Finding the biaxial strain in the (0001) plane that gives AlGaAsP (P3m1) the strain normal to the plane we want

We want to find the biaxial strain in the (0001) plane at which AlGaAsP (P3m1) has a strain normal to the plane of 0.193 %, give or take 0.040 %. To get there, we run PET-OMat-S in UPET 0.3.1. We can only run it at -1, -0.5, +0.5 and +1 %, so those are the settings to pick from.

First try: +1 %, which gives -0.401 %. The value so far is too low, and we know that a crystal that is stretched in a plane usually gets thinner across it. That points us to +0.5 %, which gives -0.202 %.

A linear estimate based on the last two runs says about -0.49 %. The nearest setting we have is -0.5 %, giving 0.205 %. That's within the tolerance of the target, so we can stop here.